### Control of the biaxial strain in the (111) plane to set the volume per atom of Cu3Pd (Cu3Au type)

The target is a volume per atom of 12.540 Å³ ± 0.020 Å³ for Cu3Pd (Cu3Au type). The biaxial strain in the (111) plane is varied and each setting is evaluated with r2SCAN+SOC in the unnamed code. Calculations are available only at the following settings: -1, 0, +1 and +2 %.

The first setting, 0 %, yields 12.387 Å³. It is known that stretching a crystal usually gives it more volume. As the value so far is too low, the search moves to +2 %, which gives 12.677 Å³. The linear estimate is +1.1 %. The nearest setting, +1 %, is calculated next and gives 12.534 Å³. The target of 12.540 Å³ is thus reached within tolerance after three runs.

The runs, in chronological order, are summarized in the following table.

| strain (%) | volume per atom (Å³) |
|---|---|
| 0 | 12.387 |
| 2 | 12.677 |
| 1 | 12.534 |